**Selecting among films with (100) faces by ionisation energy**

Calculations with PBEsol in GPAW 26.7.0 are used to find, among 13 films with (100) faces, one whose ionisation energy is 4.96 eV within 0.10 eV. Candidates are taken one at a time. Each structure had first been relaxed with PBE.

The table below gives the band gap of each candidate, taken from earlier calculations.

| candidate | crystal structure | film | band gap (eV) |
|---|---|---|---|
| Al3Ga2As5(100) | – | 8 Å, As at the surface | 1.12 |
| ZnGeN2(100) | Pna2_1 | 8.3 Å | 1.11 |
| AlGaO3(100) | C2/m | 11.8 Å | 2.94 |
| Pb3SeS2(100) | C2/m | 12.9 Å | 0.95 |
| TiSiO4(100) | Cmmm | 12.6 Å | 1.23 |
| ZrHfTi2O8(100) | I-4m2 | 3.4 Å | 3.13 |
| Al4GaAs5(100) | Imm2 | 8.1 Å | 1.14 |
| Ga2SbAsP2(100) | Imm2 | 5.9 Å | 0.34 |
| ZrO2(100) | – | 7 Å, O at the surface | 3.43 |
| SnSiO4(100) | P2_1 | 9.3 Å | 2.46 |
| GaIn2As3(100) | Imm2 | 4.3 Å | 1.54 |
| HfSiSe(100) | P4/nmm | 7.1 Å | 0.20 |
| AlGa4P5(100) | Imm2 | 3.9 Å | 1.98 |

In earlier results for films with (100) faces, a higher ionisation energy was mostly found where the band gap was larger. This relation, limited to films with (100) faces, is used to select candidates. The first calculation, for ZnGeN2(100), yields 5.60 eV. The result is above the target, which points to a crystal with a smaller band gap. Ga2SbAsP2(100), whose band gap is 0.34 eV, gives 5.06 eV. The crystal sought has therefore been found, after two runs.